In this search, the setting that changes is the biaxial strain in the (111) plane, and the goal is a volume per atom of 5.78 Å³ for C (diamond), within 0.03 Å³. All runs use r2SCAN in VASP. It helps to keep in mind that the calculations cover just -2.4, -1.2, 0, +1.2 and +2.4 %, and nothing beyond these settings.

We begin at 0 %, which gives 5.66 Å³. It is known that stretching a crystal usually gives it more volume. Because the result obtained so far is too low, the next run uses +2.4 %, and it yields 5.92 Å³.

A linear estimate from the last two runs puts the target near +1.1 %. The nearest setting we can use is +1.2 %, and it yields 5.79 Å³. At +1.2 % we get 5.79 Å³, close enough to 5.78 Å³. The search is complete after three runs.